For AlWMo2 (P2/m), the biaxial strain in the (100) plane is sought that yields a volume per atom of 16.350 Å³, with a tolerance of 0.030 Å³. Answers are obtained from EAM calculations carried out with LAMMPS 22 Jul 2025. In the present work, only the settings -1.6, -0.8, 0, +0.8 and +1.6 % were accessible to calculation.

At -1.6 %, the first result is 16.062 Å³.

The value obtained so far is too low. Since stretching a crystal usually gives it more volume, the next run used -0.8 %, which gave 16.208 Å³.

A linear estimate from the last two runs gives about -0.02 %. The nearest setting that can be used is 0 %, yielding 16.360 Å³.

With this result inside the tolerance, the search is complete after three runs in total.